## Finding the shear strain between [110] and [001] that gives BaZrO3 (cubic perovskite) a target minimum optical phonon frequency

The task is to find the shear strain between [110] and [001] at which BaZrO3 (cubic perovskite) has a minimum optical phonon frequency of 77 cm⁻¹, within 1 cm⁻¹. Calculations with SG4 in VASP 6.6.1 provide the answer. For this task, you pick your runs from 0, +1.5, +3 and +4.5 % and from nothing else.

The first run, at +1.5 %, gives 83 cm⁻¹. The value is above the target. A single run gives no direction, so you try 0 % next and get 89 cm⁻¹. A straight line through the last two runs reaches the target at about +3.0 %. The nearest available setting is +3 %, which gives 77 cm⁻¹. With this result the search is complete.